For Mn3Cu3Sn2 (Amm2), the question is at which share of Cu replaced by Au the volume per atom reaches 14.797 Å³, within 0.200 Å³. Calculations with PBE in VASP answer it one run at a time. It helps to keep in mind that the calculations cover just 0, 33.3, 66.7 and 100 %, and nothing beyond these settings.

At 33.3 %, the starting point, the result is 15.901 Å³.

Since the result lies above the target and one run says nothing about the trend, a second run follows at 66.7 %. The result is 16.975 Å³.

Moving in that direction did not help, so we try 0 % on the opposite side and obtain 14.814 Å³.

The target of 14.797 Å³ has now been reached closely enough, and the search finishes after three runs.